# A target transverse speed of sound among crystals of space group R3m

The aim is to find, among 13 crystals of space group R3m, a crystal whose transverse speed of sound comes to 5.616 km/s within 0.200 km/s. The transverse speed of sound of one candidate at a time is calculated with PET-MAD-S 1.6 in UPET 0.3.1. For each candidate, the mean nearest-neighbour distance is already available from earlier calculations and is collected in the table that follows.

```
candidate     mean nearest-neighbour distance (Å)
Ga7Sb6As                                   2.6104
TaWMoC2                                    2.1335
AlB6P7                                     1.9896
Ga5Sb3P2                                   2.4777
In4B3P7                                    2.2010
NbSi4C5                                    1.9110
Zn5Cd2Te7                                  2.6696
Ti2Si3C5                                   1.9126
Al3Ga4N7                                   1.9123
SrCuAgSi                                   2.6928
Cd2Hg6Te6SeS                               2.7208
Al3In2As2P3                                2.4161
Zr4HfCN4                                   2.2807
```

The choice of candidates followed a trend seen in earlier results for crystals of space group R3m, where a larger mean nearest-neighbour distance mostly comes with a lower transverse speed of sound.

The first candidate is Al3Ga4N7, which gives 4.911 km/s. Being below the target, this calls for a smaller mean nearest-neighbour distance. The next candidate is therefore NbSi4C5, whose mean nearest-neighbour distance of 1.9110 Å leads to 5.747 km/s. This crystal is the one that was looked for, and the search stopped here.